Goal: find the biaxial strain in the (0001) plane at which the mean nearest-neighbour distance of GaBPN (P3m1) equals 1.779 Å to within 0.001 Å. Method: PET-OMat-S calculations in UPET 0.3.1. Only the following settings can be used in a run: -3.6, -2.4, -1.2 and 0 %.

Starting at -2.4 %, the calculation gives 1.769 Å. At this point the result is too low. It is known that stretching a crystal usually moves its atoms apart. Applying this, the next setting is -1.2 %, and the run gives 1.779 Å. The value is close enough to the target of 1.779 Å, so no further run is needed.